The task was to find the biaxial strain in the (001) plane that brought the volume per atom of BeNi (CsCl type) to 8.976 Å³, within 0.010 Å³. Calculations were done with PBE in GPAW 26.7.0. Runs were possible only at -1.6, -0.8, 0, +0.8 and +1.6 %.

At 0 %, the first result was 8.949 Å³. So far the value had been too low. As stretching a crystal usually gives it more volume, the search continued at +0.8 %, where the result was 8.999 Å³. The target of 8.976 Å³ fell between the results of two adjacent settings, 0 % and +0.8 %. Neither was within the tolerance, so the search found no setting. The closest result, 8.999 Å³, came from +0.8 %. A linear estimate placed the target near +0.43 %.